Determination of the pressure at which Ag (fcc) attains a specified density

At what pressure does the density of Ag (fcc) reach 10.5 g/cm³, within 0.1 g/cm³? Calculations with EAM in LAMMPS are used to answer this. The available runs are limited to the settings 0, 5, 10, 15 and 20 GPa.

The first calculation, at 5 GPa, yields 10.9 g/cm³.

Given that pressure raises the density, a value that is too high points towards 0 GPa. The run at that setting gives 10.5 g/cm³.

This falls within the tolerance of the target, so the search ends.